Searching crystals of space group R-3m that contain carbon for the desired Fermi velocity

This section follows a search through 8 crystals of space group R-3m that contain carbon for a Fermi velocity of 4.43 ×10⁵ m/s, with a tolerance of 0.10 ×10⁵ m/s, where each candidate was calculated in turn with optB88-vdW in VASP 6.6.1. Known values of the mean atomic mass for all candidates are collected in the following table.

```
candidate  mean atomic mass (u)
HfTaC2                    95.87
Hf2CO                     96.25
HfAlC2                    57.37
Hf2BC                     94.95
Hf2PC                     99.99
Hf2CN                     95.75
TaNbC2                    74.47
TaVC2                     63.98
```

Among crystals of space group R-3m that contain carbon, a higher mean atomic mass has mostly gone along with a higher Fermi velocity in earlier results, which served as a guide in this search.

The first candidate is HfTaC2, whose Fermi velocity comes out as 7.25 ×10⁵ m/s.

The value is too high, which points to a crystal with a lower mean atomic mass, and HfAlC2, whose mean atomic mass is 57.37 u, yields 4.46 ×10⁵ m/s.

This is the crystal that was sought, and the search ends here.